## Searching crystals of the Cu3Au type that contain tin for a target maximum zone-centre phonon frequency without LO shift

In this example we had 12 crystals of the Cu3Au type that contain tin and wanted to find one with a maximum zone-centre phonon frequency without LO shift of 127.98 cm⁻¹, within 4.00 cm⁻¹. We calculated the maximum zone-centre phonon frequency without LO shift with MACE-MPA-0 in MACE, one candidate at a time.

To guide the search, we used the mean atomic mass, which was already known for all candidates. The table below gives it.

| candidate | mean atomic mass (u) |
|---|---|
| Ti3Sn | 65.6 |
| Ag3Sn | 110.6 |
| YSn3 | 111.3 |
| InSn3 | 117.7 |
| AuSn3 | 138.3 |
| Pd3Sn | 109.5 |
| MgSn3 | 95.1 |
| LaSn3 | 123.8 |
| Mg3Sn | 47.9 |
| NaSn3 | 94.8 |
| Pt3Sn | 176.0 |
| GdSn3 | 128.3 |

We used a trend seen in earlier results for crystals of the Cu3Au type that contain tin: those with a higher mean atomic mass mostly had a lower maximum zone-centre phonon frequency without LO shift. This guided which candidate we picked. The search started with Mg3Sn. The calculation gave 215.50 cm⁻¹. We were above the target. Following the rule of thumb, we tried LaSn3, whose mean atomic mass of 123.8 u is higher. The result was 126.55 cm⁻¹. Its result fell within the tolerance of the target, and we ended the search after two runs.